Screening crystals that contain aluminium by effective hole mass

Here the task is to find, among 8 crystals that contain aluminium, a crystal whose effective hole mass is 1.969 mₑ, with a tolerance of 0.100 mₑ. Each candidate is calculated separately with vdW-DF2, running SIESTA 5.4.2. For the structures I relied on a prior relaxation with PBEsol, a separate method from the one behind these numbers.

For each candidate the band gap is already available from earlier calculations. I list them here.

```
candidate	band gap (eV)
AlGaO3 (C2/m)	3.477
Al2Ga2InP5 (R3m)	1.235
Al2Ga2SnO8 (C2/m)	2.721
ScAlN2 (P3m1)	0.667
Sc4AlInN6 (Cm)	1.058
ScAl2N3 (P3m1)	3.021
GaAlN2 (P3m1)	2.965
AlBiO3 (R3c)	3.008
```

For crystals that contain aluminium, I know from earlier results that the effective hole mass mostly rises with the band gap. Where I need a larger effective hole mass, I pick a candidate whose band gap is larger.

I start with AlBiO3, whose effective hole mass comes out at 1.549 mₑ.

Too low, then. I move to AlGaO3, whose band gap is larger at 3.477 eV, and get 4.180 mₑ.

Drawing a straight line through the two latest points, I expect the target at a band gap of about 3.083 eV. I take ScAl2N3, at 3.021 eV, the nearest one left, and obtain 2.001 mₑ.

This is close enough to the target of 1.969 mₑ, so I stop here with this crystal after three runs.